At what shear strain between [010] and [100] does the mean nearest-neighbour distance of Al4RuOs (C2/m) equal 2.5657 Å to within 0.0020 Å? This is determined by PBEsol calculations in VASP 6.6.1. Runs can be performed at 0, +1.2, +2.4 and +3.6 %, and at no other setting.

Starting at +3.6 %, the result is 2.5535 Å. An extreme setting was used first and gave a value below the target. The search is thus confined to the settings on the opposite side, of which +2.4 % is taken next. It yields 2.5665 Å. The tolerance is met, and no further runs are needed. The search took two runs.